The task was to find the biaxial strain in its plane that brought the mean nearest-neighbour distance of AlGaTe2 (single layer) to 2.5947 Å, within 0.0010 Å. Each run was a MACE-MPA-0 calculation done in MACE. We could only run calculations at -1.6, -0.8, 0, +0.8 and +1.6 %, so we limited the search to these settings.

The first run, at 0 %, gave 2.6061 Å. At this point the value was too high. We knew that stretching a crystal usually moves its atoms apart, so we chose -0.8 % as the next setting, on the side that this pointed to. It gave 2.6004 Å.

A straight line through the last two runs reached the target at about -1.60 %. The nearest setting available was -1.6 %, which gave 2.5947 Å. This was within the tolerance, so the search stopped here.